For GaCuSe2 (I-42d), the biaxial strain in the (110) plane is sought at which the volume per atom equals 21.66 Å³ to within 0.03 Å³. The calculations employ r2SCAN+D3(BJ) and were run in the unnamed plane-wave code. The runs are restricted to 0, +0.75, +1.5 and +2.25 %, and no other settings are available.

The initial run was made at 0 % and produced 21.45 Å³. The value obtained so far is too low. Since stretching a crystal usually gives it more volume, the next run was made at +0.75 %, which gives 21.65 Å³. The search is therefore complete, having required two runs in total.